A target maximum atomic spin moment among crystals of three elements

This search runs through 12 crystals of three elements one by one. It stops at a maximum atomic spin moment of 4.50 μB, within 0.20 μB. All calculations use PBE+U in VASP. The table lists the volume per atom for each candidate. The values come from earlier calculations.

\begin{tabular}{lr}
\hline
candidate & volume per atom (Å³) \\
\hline
Eu2Zn5Al (Cmcm) & 21.79 \\
CrReO4 (C2/m) & 10.75 \\
K4CoO3 (Cc) & 21.17 \\
Eu2AlSi (C2/c) & 27.56 \\
BaMn4O9 (Pmmn) & 11.94 \\
V3PbO7 (P2\_1/m) & 12.44 \\
Cr2RuO6 (P4\_2/mnm) & 10.53 \\
MgNi2F8 (I422) & 11.62 \\
Fe2AgF6 (P4\_2nm) & 13.96 \\
Gd2Zn2P3 (C2/m) & 19.90 \\
KMn4O8 (C2/m) & 15.29 \\
Li4MnO4 (Cmcm) & 9.91 \\
\hline
\end{tabular}

Earlier results cover crystals of three elements. In these, the maximum atomic spin moment is mostly larger where the volume per atom is larger. The search uses this as a guide.

1. The search starts with Gd2Zn2P3. The result is 7.01 μB.
2. That is too high. The next candidate has a smaller volume per atom: Fe2AgF6, at 13.96 Å³. It gives 4.40 μB.

The result for Fe2AgF6 is 4.40 μB, which meets the target. The search is done.